For LaCl3 (P6_3/m), the biaxial strain in the (0001) plane is to be found at which the density equals 3.815 g/cm³ within 0.005 g/cm³. To this end, a series of calculations is performed in UPET with PET-MAD-S 1.6. Runs were possible at -2.4, -1.6, -0.8 and 0 % only, and the discussion below is confined to these settings.

The first calculation, at -1.6 %, gives 3.845 g/cm³.

At -0.8 %, the calculation gives 3.812 g/cm³. This setting was selected because the preceding value was too high and because stretching a crystal usually lowers its density.

This is sufficiently close to the target value of 3.815 g/cm³, and the search ends here.